In this section I look among 14 films with (010) faces for one whose electron affinity is 2.5 eV, to within 0.2 eV. Each candidate was calculated in turn with PBEsol, using SIESTA 5.4.2.

I begin with the mean nearest-neighbour distance of the candidates, known from earlier calculations and given in the table below.

```
candidate     crystal structure                     film  mean nearest-neighbour distance (Å)
SnSiO4(010)                   –    9 Å, O at the surface                                1.801
ZrO2(010)                  Pnma                    6.0 Å                                1.958
TaSeN(010)               P2_1/c                    8.6 Å                                2.177
CdSb(010)                  Pbca                    8.4 Å                                2.800
Bi2O3(010)               P2_1/c                   16.2 Å                                2.195
HfO2(010)                P2_1/c                    5.2 Å                                1.966
Nb2O5(010)                 Pmmn                   13.0 Å                                1.876
PbSO3(010)               P2_1/m                    8.0 Å                                1.763
CaF2(010)                Pmc2_1                    8.3 Å                                2.218
InI(010)                      –  12 Å, In at the surface                                3.228
MgZn3O4(010)               Amm2                    7.8 Å                                1.904
KInI2(010)                    –   12 Å, K at the surface                                3.336
PbF2(010)                  Pnma                    7.7 Å                                2.384
SiSe2O6(010)             P2_1/c                    6.5 Å                                1.801
```

Among films with (010) faces, a larger mean nearest-neighbour distance has mostly gone together with a smaller electron affinity in earlier results, and I let this guide my choice.

For SiSe2O6(010), the first candidate, I obtain 5.1 eV. Since the value exceeds the target, the next candidate should have a larger mean nearest-neighbour distance. I chose PbF2(010) (2.384 Å) and obtained 2.2 eV. From the last two results, a linear estimate gives a mean nearest-neighbour distance of about 2.324 Å for the target. The candidate left with the closest mean nearest-neighbour distance is CaF2(010) (2.218 Å), and it gives 2.0 eV. The result for CaF2(010) does not follow the rule of thumb and lies further from the target. The mean nearest-neighbour distance is therefore not the only factor, and I continue. As the value is too low, I went on to HfO2(010), whose mean nearest-neighbour distance of 1.966 Å is smaller. The calculation gives 1.4 eV. Contrary to expectation, HfO2(010) moves the result away from the target. The mean nearest-neighbour distance is thus only a partial guide, but I keep to the search. As the value is too low, I went on to Nb2O5(010), whose mean nearest-neighbour distance of 1.876 Å is smaller. The calculation gives 4.6 eV. As the value is too high, I went on to ZrO2(010), whose mean nearest-neighbour distance of 1.958 Å is larger. The calculation gives 2.5 eV. This is the crystal I was looking for, so the search ends here, after six runs.